**Search among crystals that contain gallium for a target band gap**

This search covers 11 crystals that contain gallium. It looks for a band gap of 0.9 eV, within 0.1 eV. Each run is an LDA calculation in GPAW with local orbitals for a single candidate. The crystal structures had been relaxed with PBE before these calculations. The mean atomic mass is available for all candidates. The table shows it.

```
candidate,structure,mean atomic mass (u)
GaInO3,Pnma,46.5
Ga3SbAsP,P3m1,72.8
AlGa2As2P,Imm2,57.9
ScGaO3,Pnma,32.5
ZnGa2,P4/mmm,68.3
GaAu,Pnma,133.3
ScAlGaInO6,R3,35.2
AlGa2P3,P3m1,43.2
Ga2HgTe4,I-4,121.5
GaInSb2,P3m1,107.0
ScGa2InO6,R3,39.5
```

Guide for the search: earlier results for crystals that contain gallium. In these, the band gap is mostly smaller where the mean atomic mass is higher.

The first candidate is Ga3SbAsP. Its band gap comes out as 0.0 eV. Too low. The next pick is GaInO3, whose mean atomic mass is lower, at 46.5 u. It gives 1.3 eV. The last two results define a straight line. It reaches the target near a mean atomic mass of 54.6 u. AlGa2As2P is the nearest candidate left, at 57.9 u. It gives 0.9 eV. This crystal is the one sought. The search ends after three runs.